### Identification of a crystal with a specified bulk modulus among crystals of space group Cm

Among 9 crystals of space group Cm, a crystal with a bulk modulus of 165.5 GPa (tolerance 2.0 GPa) was sought. Each candidate was calculated in turn with PET-OMat-S+D3(BJ) in UPET 0.3.1.

Values of volume per atom for all candidates, taken from previous calculations, were as follows.

| candidate | volume per atom (Å³) |
|---|---|
| ScAl2Ga2InN6 | 12.2 |
| CsRbK2Se6 | 32.4 |
| Cd5HgSeS5 | 25.9 |
| Ga4BiSb3 | 29.6 |
| GaIn2SbAs2 | 28.6 |
| Al2AsP | 21.5 |
| Ga3In5S8 | 24.2 |
| Hf2Se3S | 23.7 |
| Al3GaIn2P6 | 21.9 |

For crystals of space group Cm, earlier results indicated that the bulk modulus was mostly lower where the volume per atom was larger. The search made use of this.

CsRbK2Se6 was calculated first. Its bulk modulus came out at 16.9 GPa. With the result too low, the search moved to a smaller volume per atom: ScAl2Ga2InN6 (12.2 Å³), which gave 164.8 GPa. This crystal satisfied the criterion, and the search was closed.